At which share of As replaced by P does the lattice parameter b of AlGa3SbAs3 (Pmm2) come to 8.2027 Å, within 0.0100 Å? The question is addressed by calculations with PET-OMat-S, carried out in UPET 0.3.1. Because the runs were restricted to 0, 33.3, 66.7 and 100 %, intermediate settings are not considered here.

For the first run, at 0 %, the value obtained is 8.2969 Å. Because the opening run at the extreme end of the range already produced a value above the target, the search could move in one direction only. At 33.3 % the result was 8.2082 Å. This lies within the tolerance, and the search ends.